Our question: at what shear strain between [0001] and [1-100] does the minimum direct gap of LiNbO3 (R3c) reach 3.418 eV, within 0.006 eV? We answer it with PBEsol calculations in the unnamed plane-wave code. The answer must come from the settings we can actually run. Those are 0, +1.2, +2.4 and +3.6 %, and only those.

Our starting point is 0 %. There the value is 3.535 eV.

The first run sat at the edge of the available settings. Its result was too high, so every remaining candidate lies on one side. We try +2.4 % and get 3.445 eV.

Fit a straight line to the last two points. The target falls at roughly +3.1 %. So we run at +3.6 %, the nearest setting. We get 3.418 eV.

That meets the tolerance. No further runs are needed.